Which of 9 crystals that contain tantalum has a formation energy of -1.14 eV/atom, to within 0.07 eV/atom? The formation energy is calculated with PBEsol in VASP 6.6.1, one candidate at a time. We begin with the volume per atom of each candidate, known from previous calculations and set out below.

```
candidate	structure	volume per atom (Å³)
TaInGe2O6	P4/mmm	13.1
TaMo2CN2	P3m1	10.3
TiTaC	P-3m1	13.2
ZrTa	P-3m1	19.9
Ta3Ni	Cu3Au type	16.0
Ti3TaN4	Pmm2	9.9
Ta2O5	Pmm2	12.4
Ta2Nb2CN3	P3m1	10.6
Li2TaVSe6	R3	20.3
```

For crystals that contain tantalum, earlier results indicate that the formation energy is mostly higher where the volume per atom is larger. We let this steer the search. Take TiTaC first. Its calculated formation energy is -0.61 eV/atom. That is too high, so we turn to a crystal with a smaller volume per atom: Ta2Nb2CN3, whose volume per atom is 10.6 Å³. It gives -1.15 eV/atom. That matches the target of -1.14 eV/atom, so this crystal is the one sought.